**Tuning the volume per atom of Al2NiRu (P4/mmm) through the strain along [001] under uniaxial stress**

Using the unnamed code and r2SCAN, we look for the strain along [001] under uniaxial stress at which the calculated volume per atom of Al2NiRu (P4/mmm) equals 12.58 Å³, allowing a deviation of 0.01 Å³. The calculations in this exercise can only be run at the following settings: -0.8, 0, +0.8 and +1.6 %.

At +0.8 %, where we start, the calculation gives 12.63 Å³. Our current result is too high, and we know that stretching a crystal usually gives it more volume. This tells us which side of the range to search, and the next run, with 0 %, gives 12.58 Å³. This meets the target of 12.58 Å³ within the tolerance, and the search is complete.